**Matching a wanted change in volume per atom for MgZnCd2Te4 (Pm) by adjusting the pressure**

The task is to find the pressure that puts the change in volume per atom of MgZnCd2Te4 (Pm) at -10.57 %, with a tolerance of 0.60 %. We calculate with PBEsol, using VASP 6.6.1. The available settings are 1.5, 3, 4.5 and 6 GPa. There are no runs at any other setting.

Starting point: 3 GPa, which gives -6.06 %. Too high, and one run alone gives no direction. At 4.5 GPa the result is -8.52 %.

Draw a straight line through the last two points: it hits the target near 5.8 GPa. We take 6 GPa, the closest setting, and get -11.75 %. So the target of -10.57 % is bracketed by the neighbours 4.5 GPa and 6 GPa, yet both fall outside the tolerance. That ends the search with no setting found. 6 GPa is closest, giving -11.75 %. On a straight line between the two, the target would sit at about 5.5 GPa.